Calculations with PBEsol in the unnamed code are used to find the share of Te replaced by Se at which HgTe (zinc blende) has a mean nearest-neighbour distance of 2.66 Å. A deviation of up to 0.01 Å is accepted. The search is limited to the settings 0, 25, 50, 75 and 100 %, since runs are possible there and nowhere else.

The first setting is 50 %, and it gives 2.71 Å. Too high so far. To learn the direction, a second run is made at 100 %, giving 2.66 Å. This is within the tolerance, and the search ends after two runs.